## A worked example: the density of TlCu2Te2 (I4/mmm) as a function of the pressure

Here we want to know what pressure brings the density of TlCu2Te2 (I4/mmm) to 7.975 g/cm³, within a tolerance of 0.050 g/cm³. Each step is a calculation with MACE-MPA-0 using MACE 0.3.16. For this question, the allowed settings are 0, 1, 2 and 3 GPa. A run at any other setting is not possible.

Starting at 0 GPa, the result is 7.603 g/cm³. So far the value is too low. Since pressure raises the density, the next setting should lie on the side this points to, so we try 1 GPa. It gives 7.865 g/cm³.

The direction was right, yet the step was too small. Going on to 2 GPa gives 8.105 g/cm³. No setting gives a result within the tolerance. The two neighbours 1 GPa and 2 GPa have results on either side of the target of 7.975 g/cm³, and 1 GPa is the closer of them with 7.865 g/cm³. A straight line between the two results would meet the target at about 1.5 GPa.